### A wanted minimum direct gap for ZrHf3O8 (P-42m) by adjusting the biaxial strain in the (001) plane

Calculations with r2SCAN in the unnamed code are used to find the biaxial strain in the (001) plane at which the minimum direct gap of ZrHf3O8 (P-42m) equals 5.236 eV within 0.007 eV. Runs are restricted to -2.25, -1.5, -0.75 and 0 %, and the search is confined to these settings.

First, 0 %: the run gives 5.085 eV. The search began at the limit of the available settings, and the result there was too low. With only one direction left open, the next run took -1.5 % and returned 5.190 eV. Drawing a straight line through the last two results puts the target near -2.16 %. The run at -2.25 %, the nearest setting, gives 5.232 eV. That result is within the tolerance, and the search stops after three runs.